# Search for the strain along [100] under uniaxial stress at which CuSbS2 (Pnma) reaches a target density

Runs with PBEsol in the unnamed code determine at which strain along [100] under uniaxial stress the density of CuSbS2 (Pnma) comes to 5.224 g/cm³, within 0.006 g/cm³. No settings other than -1.5, 0, +1.5 and +3 % are available for runs.

At 0 % the result is 5.178 g/cm³. So far the result is too low, and because stretching a crystal usually lowers its density, the search moves to −1.5 %: 5.221 g/cm³. That is close enough to the target, so the search stops here.